A crystal with a density of 4.706 g/cm³ within 0.030 g/cm³ is sought among 9 crystals that contain sulfur. The calculations, performed one candidate at a time, employ optPBE-vdW in VASP 6.6.1. The following table gives the known mean atomic mass for all candidates.

```
candidate,mean atomic mass (u)
Ga2TeS2 (I4_1md),66.23
Nb3SeS5 (R3),57.55
ZnS (P3m1),48.72
WS2 (P6_3/mmc),82.65
Sn2SeS3 (R-3m),68.76
GaIn3Te2S4 (Cm),79.76
Sn2TeS3 (R-3m),76.87
NbS2 (R3m),52.34
H2C6S2I2O (P-1),31.38
```

The choice of the next candidate is informed by earlier results for crystals that contain sulfur, in which the density tends to be higher where the mean atomic mass is higher.

We begin with Ga2TeS2, for which the density comes out as 4.115 g/cm³.

With the result too low, Sn2TeS3 is selected for its higher mean atomic mass (76.87 u). Its calculated value is 4.713 g/cm³.

This identifies the crystal sought, and no further candidates need to be examined.